**Selecting a crystal with a target band gap from crystals of space group C2/m**

This section seeks, among 10 crystals of space group C2/m, a crystal whose band gap equals 0.45 eV to within 0.03 eV, with each candidate calculated in turn using LDA as implemented in PySCF 2.15.1. The calculations start from crystal structures that had already been relaxed with PBE+D3(BJ).

Already known for each candidate is the mean atomic mass, which the following table lists.

```
candidate	mean atomic mass (u)
BiSbS3	85.4
As2Se3	77.4
Bi4Te3S3	131.5
HfTaSe4	112.6
BiI	167.9
BiSbTe3	142.7
BiSbSe3	113.5
CdPTe3	105.2
Sn3Se2S4	71.4
AlAgCl4	46.1
```

Among crystals of space group C2/m, a higher mean atomic mass has mostly gone together with a smaller band gap in earlier results, which provides a guide for the search. The search begins with BiSbSe3, whose band gap comes out as 0.00 eV. The result lies below the target, so the next candidate should have a lower mean atomic mass. This is CdPTe3, whose mean atomic mass is 105.2 u, and it yields 0.18 eV. A linear estimate based on the last two results suggests a mean atomic mass of about 92.8 u. Of the remaining crystals, BiSbS3 (85.4 u) lies nearest to this, and its result is 0.33 eV. The last two results, joined by a straight line, point to a mean atomic mass of about 69.6 u. The search therefore continues with Sn3Se2S4, whose mean atomic mass of 71.4 u is the closest among those left, and obtains 0.67 eV. From a straight line through the last two results, the target should correspond to a mean atomic mass of roughly 80.5 u, and the nearest remaining candidate, As2Se3 with 77.4 u, gives 0.44 eV. This is accordingly the crystal that the search set out to find.